## Share of Rb replaced by Cs needed for a chosen density in Rb3TaO8 (I-42m)

Which share of Rb replaced by Cs brings the density of Rb3TaO8 (I-42m) to 5.1 g/cm³ within 0.1 g/cm³? Runs with LDA in the unnamed code answer this. The search is limited to 0, 33.3, 66.7 and 100 %. Runs at other settings are not possible.

At 100 %, the first run gives 5.7 g/cm³. After a first run at the end of the range that came out too high, only one direction is left. 66.7 % gives 5.5 g/cm³. A straight line through the last two runs reaches the target near 0 %. The closest available setting is 0 %, which gives 5.1 g/cm³. The run at 0 % gives 5.1 g/cm³, which meets the target of 5.1 g/cm³. In all, three runs were needed.